The question here is at which biaxial strain in the (001) plane the mean nearest-neighbour distance of TiCoSb (half-Heusler) reaches 2.506 Å, to within 0.002 Å. We answer it with PET-OMAD-S calculations in UPET. Keep in mind that the search is limited to the settings -1.2, 0, +1.2 and +2.4 %, because runs can only be carried out at these.

Our first calculation is at 0 %. The result is 2.519 Å.

The result so far is too high. Since stretching a crystal usually moves its atoms apart, the next setting should lie on the side that corrects this, so we ran -1.2 %, which gave 2.506 Å.

This result meets the target within the tolerance, so we stopped the search at this point.